### A search by maximum gap near the Fermi level among point defects in crystals that contain gallium

Question: which of 11 point defects in crystals that contain gallium has a maximum gap near the Fermi level of 2.283 eV, within 0.080 eV? The maximum gap near the Fermi level is calculated with PBEsol in the unnamed plane-wave code, one candidate at a time.

Earlier calculations give the distance to the site's neighbours of each candidate:

\begin{tabular}{lrrr}
\hline
candidate & crystal structure & defect & mean distance to neighbours (Å) \\
\hline
AlGa2In3P6 & C2 & Sn-doped, cell of 36 atoms & 2.549 \\
LaGaS2O & Pbcm & As-doped, cell of 40 atoms & 2.327 \\
AlGa2Sb3 & C222\_1 & 25\% Mg & 2.763 \\
MgGaInO4 & R3m & Cd-doped, cell of 28 atoms & 2.260 \\
Ga5AsP4 & Cm & Mg-doped, cell of 30 atoms & 2.480 \\
Ga3Te2Se & – & Bi-doped, sheet, cell of 36 atoms & 2.760 \\
Zn3Ga2Se6 & R3 & Li-doped, cell of 33 atoms & 2.462 \\
Al3GaO6 & Cm & N-doped, cell of 30 atoms & 1.907 \\
Ga7SbAs3P3 & Imm2 & Si-doped, cell of 28 atoms & 2.381 \\
Al2GaInSbAs3 & P1 & 16.7\% Ge & 2.459 \\
GaAlN2 & P3m1 & O-doped, cell of 48 atoms & 1.969 \\
\hline
\end{tabular}

In point defects in crystals that contain gallium, the maximum gap near the Fermi level is mostly smaller where the distance to the site's neighbours is larger. Earlier results show this, and we use it to choose. For Bi-doped Ga3Te2Se, the first candidate, the calculation gives 1.266 eV. The value falls short. The choice moves to a smaller distance to the site's neighbours: Si-doped Ga7SbAs3P3, at 2.381 Å. It gives 0.462 eV. The result for Si-doped Ga7SbAs3P3 moved away from the target. This goes against the rule of thumb. So the distance to the site's neighbours is not all that counts. The search goes on. Since the result is too low, the next candidate has a smaller distance to the site's neighbours. This is N-doped Al3GaO6, with 1.907 Å. Its result: 2.706 eV. By a linear estimate the target lies at a distance to the site's neighbours near 1.996 Å. Among those left, O-doped GaAlN2 is closest (1.969 Å). Its result: 2.313 eV. This is the crystal that was sought.